At what share of Cl replaced by Br does the density of KCl (rock salt) reach 2.428 g/cm³, within 0.040 g/cm³? Calculations with PBEsol in VASP 6.6.1 answer this. The choice of setting is limited to 0, 25, 50, 75 and 100 %.

At 0 %, the result is 2.031 g/cm³.

The result is too low, and the first run sat at the edge of the range. So only one direction is left. Running 25 % gives 2.239 g/cm³.

A straight line through the last two results points to 48 %. The nearest setting we can use is 50 %. It gives 2.436 g/cm³.

Close enough to the target of 2.428 g/cm³. The search ends after three runs.